Target density search in crystals of space group Pmmm that contain ruthenium

Using Quantum ESPRESSO with PBEsol, candidates from 9 crystals of space group Pmmm that contain ruthenium are calculated one by one until one has a density of 6.48 g/cm³ within 0.30 g/cm³. Listed below: the known mean atomic mass of all candidates.

```
candidate,mean atomic mass (u)
TaCoRhRu,111
NbCoIrRu,111
MnNiPtRu,102
LaYRu6Si4,79
Nb2RuWO8,50
NbAlCuRu,71
Mn3In2Ru3C2,72
Al4CoNi2Ru,48
IrRuWMo,143
```

Among crystals of space group Pmmm that contain ruthenium, earlier results show that a higher mean atomic mass mostly goes with a higher density, and the choice follows this.

With TaCoRhRu as the starting point, the result is 13.74 g/cm³. That is too high, so a crystal with a lower mean atomic mass is next: Al4CoNi2Ru, whose mean atomic mass is 48 u. It gives 6.66 g/cm³. This crystal is the one sought, matching 6.48 g/cm³. The search ends after two runs.